### Tuning the static permittivity of Al2O3 (R3m) by strain along [0001] under uniaxial stress

The question addressed is which strain along [0001] under uniaxial stress gives Al2O3 (R3m) a static permittivity of 18.2 to within 0.6. The answer comes from a series of PBE calculations in VASP 6.6.1. No runs can be made between the listed settings, which are 0, +0.8, +1.6 and +2.4 %.

Starting at 0 %, the workflow obtains 13.9. With the starting setting at the edge of what is available and its result below the target, the search can only proceed in one direction. It moves to +0.8 %, where the calculation returns 15.1. From the last two points, a linear estimate places the target at roughly +2.87 %. The run at +2.4 %, the closest setting on offer, returns 20.2. Following a straight line through the previous two runs, the target should lie near +1.77 %. The nearest setting that can be used is +1.6 %, and it yields 17.0. Because the results for the neighbouring settings +1.6 % and +2.4 % bracket the target of 18.2 without either lying within the tolerance, no setting is selected. The nearer one is +1.6 %, which gives 17.0. A straight line through both results meets the target at approximately +1.90 %.